The target is a static permittivity of 9.6, within 0.2. There are 10 crystals of space group R-3m to choose from. Each is calculated in turn with PBE+D3(BJ) in VASP. Earlier calculations report the minimum direct gap for all candidates. The values are collected in the following table.

```
candidate   minimum direct gap (eV)
CdCl2                         3.620
CsNaF2                        5.623
MgCl2                         5.587
Cd2I3Cl                       1.900
CaCl2                         5.549
ZrNCl                         2.140
MgAl2Se2S2                    2.316
CdBr2                         2.911
HfNCl                         2.526
ZnCl2                         4.298
```

Earlier results for crystals of space group R-3m show a trend. Those with a larger minimum direct gap mostly have a lower static permittivity. We use this to guide the choice. The first candidate is ZnCl2. Its static permittivity comes out at 9.3. The result is below the target. The next choice is CdBr2, with a smaller minimum direct gap of 2.911 eV. It gives 8.1. For CdBr2, the value moved away from the target. The rule of thumb fails here, and the minimum direct gap alone does not decide the result. The search continues. Since the value is too low, we move to a smaller minimum direct gap. The candidate is Cd2I3Cl (1.900 eV), which gives 9.6. This crystal meets the target. The search took three runs.